The target is a minimum direct gap of 3.611 eV for AlGaO3 (C2/m), with a tolerance of 0.008 eV. The setting varied is the strain along [100] under uniaxial stress. Each run uses PBEsol in the unnamed plane-wave code. Calculations are available only at -1.6, -0.8, 0, +0.8 and +1.6 %.

The starting point is 0 %. There the value is 3.528 eV.

This value is too low. One run does not show which way to go. A second run is therefore made at -1.6 %. It gives 3.607 eV.

The target of 3.611 eV is reached within the tolerance. The search ends after two runs.